## Finding a crystal with a set bulk modulus among crystals with the Heusler structure

Goal: find among 9 crystals with the Heusler structure a crystal whose bulk modulus is 174 GPa, within 7 GPa. Each candidate was calculated separately with MACE-MPA-0 in MACE.

Earlier calculations had given the volume per atom for every candidate, as shown in the following table.

```
candidate  volume per atom (Å³)
Li2LuMg                  22.244
LiPd2Sn                  15.990
PrMgCd2                  25.021
AlFe2Mo                  12.584
MnAlFe2                  11.634
VCd2Rh                   17.511
ZrNbMo2                  17.897
Al2CoCu                  12.139
Li2MgPb                  20.189
```

Among crystals with the Heusler structure, a larger volume per atom had mostly gone with a lower bulk modulus in earlier results, and we chose candidates accordingly. First calculated was Li2MgPb, with a bulk modulus of 22 GPa. Since the result was too low, we chose MnAlFe2, with a smaller volume per atom (11.634 Å³). Its result was 177 GPa. The target was met by MnAlFe2 at 177 GPa.